Finding the biaxial strain in the (001) plane for a set in-plane stress in GaInSbAs (Pmm2)

At which biaxial strain in the (001) plane does the in-plane stress of GaInSbAs (Pmm2) come to 2.11 GPa, within 0.20 GPa? Calculations with PBEsol in VASP 6.6.1 answer this. Runs are possible at -3, -1.5, +1.5 and +3 % only.

The search begins at +1.5 %, which yields 1.10 GPa.
The value so far is too low. Since more stretching needs more tensile stress, the search moves to +3 %, which gives 2.05 GPa.
With this result inside the tolerance, the search concludes after two runs.